Search over shear strain between [100] and [001] for a chosen mean nearest-neighbour distance of In2Pd8Se (P4/mmm)

Runs with LDA in VASP 6.6.1 are used to find the shear strain between [100] and [001] at which In2Pd8Se (P4/mmm) reaches a mean nearest-neighbour distance of 2.638 Å. A deviation of up to 0.004 Å is accepted. Calculations are available only at 0, +2.25, +4.5 and +6.75 %.

Run 1 is at 0 % and gives 2.648 Å. A value that is too high came from the first run. That run used a setting at the end of the range. The remaining candidates all lie on one side. +2.25 % comes next. The result is 2.626 Å. The target is 2.638 Å. It lies between the results of 0 % and +2.25 %, which are next to each other. Neither is close enough. The best available setting is 0 %, giving 2.648 Å. Interpolating between the two gives about +1.0 %.